## Search among crystals of 5 elements for a target band gap

Among 9 crystals of 5 elements, one with a band gap of 0.51 eV, within 0.09 eV, was sought. Each candidate was calculated in turn with r2SCAN in GPAW 26.7.0. For each candidate, the formation energy from earlier calculations is given here.

```
candidate	structure	formation energy (eV/atom)
Ti2TaNbV2N6	C2	-1.3788
Si3Ge2Sn3PbC3	Cm	0.5177
Cs2Y2Hg2Se5S	Amm2	-1.4870
ZnBe5Cd3Hg3S12	P31m	-0.7359
Sc2AlInSi4O14	C2	-3.0569
CsCdCO3F	P-6m2	-1.8359
Ti4Ta2WMoSi8	Amm2	-0.3301
Mg5PbTeSe4S	Cm	-1.2111
AlGa2InSb2As2	Cm	-0.3461
```

Candidates were chosen using a trend seen in earlier results for crystals of 5 elements, where a higher formation energy mostly came with a smaller band gap. The search began with Si3Ge2Sn3PbC3, whose band gap came out as 0.00 eV. To raise the value, a lower formation energy was needed. Ti4Ta2WMoSi8, with a formation energy of -0.3301 eV/atom, came next and gave 0.00 eV. Since the value was too low, ZnBe5Cd3Hg3S12 was calculated next, as its formation energy of -0.7359 eV/atom was lower. The result was 1.24 eV. A linear estimate from the last two results placed the target near a formation energy of -0.4970 eV/atom. The closest remaining candidate was AlGa2InSb2As2, at -0.3461 eV/atom, which gave 0.49 eV. This was the crystal that had been looked for, and the search ended after four runs.